Search among 15 crystals that contain titanium for a mean nearest-neighbour distance of 2.32 Å, within 0.02 Å. Each candidate is calculated separately with r2SCAN+D3(BJ), using GPAW.

The table below gives the known mean atomic mass of each candidate.

```
candidate   structure  mean atomic mass (u)
MgTiS3           P4mm                 33.67
Zr2TiSe6         C2/m                 78.24
TiPtSe3S         P3m1                 85.32
HfTiS4           P3m1                 59.10
TiSn3Se4S4      P-3m1                 70.68
HfTiSe4          P2/m                 90.37
ZrTiSe4          P2/m                 75.83
TiN2O6F2        P-3m1                 19.08
TiMoS4            R3m                 45.34
TiSe3          P2_1/m                 71.20
ZrTiSeS3         P3m1                 52.37
MgTiSe3          P4mm                 61.82
TiWSe2S2         P3m1                 75.63
TiWSeS3          P3m1                 67.81
TiCl2F2          Cmmm                 31.35
```

Within crystals that contain titanium, earlier results show that candidates with a higher mean atomic mass mostly have a larger mean nearest-neighbour distance. The next candidate is chosen accordingly. We start with TiCl2F2. The result is 2.06 Å. Too low. Next is a crystal with a higher mean atomic mass, namely ZrTiSeS3 (52.37 u), which gives 2.51 Å. A line through the last two points meets the target at a mean atomic mass of about 43.49 u. TiMoS4, with 45.34 u, lies closest and yields 2.41 Å. Linear estimate: mean atomic mass about 39.01 u. Nearest remaining candidate: MgTiS3, 33.67 u. Result: 2.32 Å. This is the crystal that was looked for. The search took four runs.